### Data on GaAs (zinc blende): lattice parameter a versus share of Ga replaced by In

Calculations with PBE in GPAW were used to determine at which share of Ga replaced by In the lattice parameter a of GaAs (zinc blende) comes to 5.7770 Å, within 0.0200 Å. Runs are available at 0, 25, 50, 75 and 100 % and at no other settings, which means the setting in question can only be one of these.

Starting at 50 %, the calculation gives 5.9723 Å. This is too high, and since one run alone does not show which way to go, a second run is made at 0 %, giving 5.7678 Å. This satisfies the tolerance, and the search is complete.